# Tuning the mean nearest-neighbour distance of Si3Ge2 (R3m) by biaxial strain in the (0001) plane

The question is which biaxial strain in the (0001) plane brings the mean nearest-neighbour distance of Si3Ge2 (R3m) to 2.399 Å, with a tolerance of 0.001 Å. It is answered with Tersoff calculations in LAMMPS. No runs can be made at settings other than 0, +1, +2 and +3 %.

The initial run is at +2 %. It gives 2.394 Å.
The next run uses +3 % and gives 2.398 Å. It was chosen because the value so far is too low and stretching a crystal usually moves its atoms apart.
This is within the tolerance, and the search ends here.